We have 10 gallium-doped crystals that contain carbon and want one whose substitution energy is 1.03 eV, give or take 0.09 eV. The substitution energy is calculated with GPAW at the r2SCAN level, one crystal at a time. The table below lists the change in volume per atom of each candidate, taken from earlier calculations.

| candidate | crystal structure | defect | change in volume (%) |
|---|---|---|---|
| NbSi3C4 | P3m1 | Ga-doped, cell of 32 atoms | 1.43 |
| HfSiC2 | R3m | Ga-doped, cell of 28 atoms | 1.27 |
| SiC | P6_3mc | Ga-doped, cell of 32 atoms | 1.36 |
| GeC | zinc blende | Ga-doped, cell of 32 atoms | 0.44 |
| SnC | zinc blende | Ga-doped, cell of 32 atoms | -1.30 |
| Si2Ge3C | P3m1 | Ga-doped, cell of 24 atoms | 0.00 |
| Ge4SnC | P3m1 | Ga-doped, cell of 24 atoms | -2.65 |
| Si4GeC3 | Pmm2 | Ga-doped, cell of 32 atoms | 0.34 |
| ZrSiC2 | R3m | Ga-doped, cell of 28 atoms | 1.28 |
| WSiC2 | P6_3mc | Ga-doped, cell of 32 atoms | 1.41 |

A helpful pattern from earlier results on gallium-doped crystals that contain carbon is that a larger change in volume per atom usually comes with a higher substitution energy. We follow it when choosing.

We start with Ga-doped Si4GeC3, whose substitution energy comes out as -0.72 eV.

Since the value is too low, we look for a larger change in volume per atom. Ga-doped NbSi3C4 has 1.43 %, and its result is 1.18 eV.

The last two results define a straight line that reaches the target at a change in volume per atom of about 1.34 %. Ga-doped SiC, with 1.36 %, is the closest of the remaining crystals, and it gives 2.65 eV.

This time the rule of thumb fails: Ga-doped SiC is further from the target than before. So change in volume per atom is not all that counts, and we keep going. We are above the target, so we go to Ga-doped HfSiC2, whose change in volume per atom is smaller at 1.27 %. This gives 1.61 eV.

Too high. Following the rule of thumb, we move to a smaller change in volume per atom and try Ga-doped GeC (0.44 %), which gives 1.04 eV.

That falls within the tolerance, so the search among the crystals is complete.